# Search among crystals of space group Cmmm for a target Fermi velocity

Among 15 crystals of space group Cmmm, a crystal with a Fermi velocity of 4.82 ×10⁵ m/s (tolerance 0.20 ×10⁵ m/s) is sought. Each candidate is calculated separately with PW91 in FLEUR. The crystal structures were relaxed beforehand with PBEsol. For guidance, the previously known mean atomic mass of each candidate is listed.

```
candidate  mean atomic mass (u)
NbRu                      96.99
MnMo                      75.44
Co2NiRu                   69.41
ZrSi                      59.65
Co3Pd                     70.80
Co2NiPd                   70.74
TiTaGe2                   93.52
WMo                      139.90
Ag3Ru                    106.17
TiNbGe2                   71.51
InCo2Ni                   72.84
AgW3                     164.85
MnCu3                     61.39
TaW                      182.39
Fe3Pd                     68.49
```

In earlier results for crystals of space group Cmmm, crystals with a higher mean atomic mass mostly also had a higher Fermi velocity, and this is used to direct the search.

1. Candidate 1: NbRu. Calculated Fermi velocity: 4.52 ×10⁵ m/s.
2. To raise the result, Ag3Ru is chosen, whose mean atomic mass is higher (106.17 u). Its value is 4.73 ×10⁵ m/s.

The value lies within the tolerance around the target of 4.82 ×10⁵ m/s, so this crystal is the one sought.